The task is to find the biaxial strain in the (0001) plane that brings the density of FeH2O2 (P-3m1) to 3.643 g/cm³, within 0.005 g/cm³, using r2SCAN+rVV10 in VASP 6.6.1. Our options for the calculation are -0.8, 0, +0.8 and +1.6 %. Any answer has to be one of these.

The first run, at −0.8 %, gives 3.754 g/cm³. With the value too high, and given that stretching a crystal usually lowers its density, the next setting to try is 0 %. It gives 3.719 g/cm³.

From a linear estimate based on the last two runs, the target should be near +1.74 %, so the next run is at +1.6 %, the nearest available, giving 3.645 g/cm³. So we are within the tolerance of the target and can stop here.